The surface energy was to come to 0.606 J/m², within 0.060 J/m², for one of 10 films with (11-20) faces. The candidates were calculated singly with PET-OMAD-S in UPET 0.3.1. Values of the mean nearest-neighbour distance from earlier calculations are given below for all candidates.

| candidate | crystal structure | film | mean nearest-neighbour distance (Å) |
|---|---|---|---|
| AlB2(11-20) | P6/mmm | 12.0 Å | 1.9244 |
| ZnSnAsP(11-20) | R3m | 4.1 Å | 2.4106 |
| LuScBiSb(11-20) | R3m | 4.3 Å | 2.8497 |
| SrMg2N2(11-20) | P-3m1 | 5.5 Å | 2.1869 |
| TaSiC2(11-20) | P3m1 | 6.4 Å | 1.9011 |
| GeTe(11-20) | R3m | 16.6 Å | 2.7992 |
| Al4SbP3(11-20) | R3m | 8.0 Å | 2.3769 |
| MgS2(11-20) | R-3m | 5.9 Å | 2.2217 |
| CaZn2As2(11-20) | P-3m1 | 8.4 Å | 2.5538 |
| Cd3SeS2(11-20) | P-3m1 | 7.7 Å | 2.5626 |

The choice was guided by earlier results for films with (11-20) faces, in which a larger mean nearest-neighbour distance mostly went with a lower surface energy.

ZnSnAsP(11-20) came first and gave a surface energy of 0.538 J/m². Too low, so the search moved to a smaller mean nearest-neighbour distance, choosing MgS2(11-20) at 2.2217 Å. It gave 0.665 J/m². This crystal met the target within the tolerance, so the search ended here.